For TiZn (CsCl type), the surface energy depends on the thickness of a film with (110) faces. The aim is a surface energy of 1.96 J/m², within 0.01 J/m². We calculate it with PBEsol in VASP. Only the settings 4.4, 6.6, 8.8 and 10.9 Å can be computed. Values between them are not available.

At 8.8 Å, the starting point, the value is 2.10 J/m². This is too high. One run does not show which way to go. A second run is therefore made at 4.4 Å. It gives 1.96 J/m². That value falls within the tolerance, and the search stops here.